**Density of Ta5NbC6 (Pmmm) as a function of biaxial strain in the (001) plane**

The question here is at which biaxial strain in the (001) plane the density of Ta5NbC6 (Pmmm) comes within 0.02 g/cm³ of 13.42 g/cm³. I answered it with PET-MAD-S 1.6 calculations in UPET 0.3.1. The answer has to come from runs at -1.5, -0.75, 0, +0.75 and +1.5 %, as I cannot run at any other setting.

My first run was at 0 %, and the result is 13.30 g/cm³.

The current value is too low. From physics, stretching a crystal usually lowers its density. The next setting is therefore -0.75 %, and there the value is 13.42 g/cm³. I accepted this value, since it lies within the tolerance, and made no further runs.